The strain along [001] under uniaxial stress at which Au3Pd (I4/mmm) reaches a chosen mean nearest-neighbour distance

The question is which strain along [001] under uniaxial stress gives Au3Pd (I4/mmm) a mean nearest-neighbour distance of 2.8845 Å, to within 0.0010 Å, and it is answered by PET-OMat-S calculations in UPET. Here the available settings are -1.5, -0.75, 0, +0.75 and +1.5 %, and results exist for no others.

We begin at −1.5 % and obtain 2.8745 Å.

As the value we have is too low, we use the fact that stretching a crystal usually moves its atoms apart to decide where to go next. This points to 0 %, for which the calculation gives 2.8844 Å.

With this result inside the tolerance, the search is finished.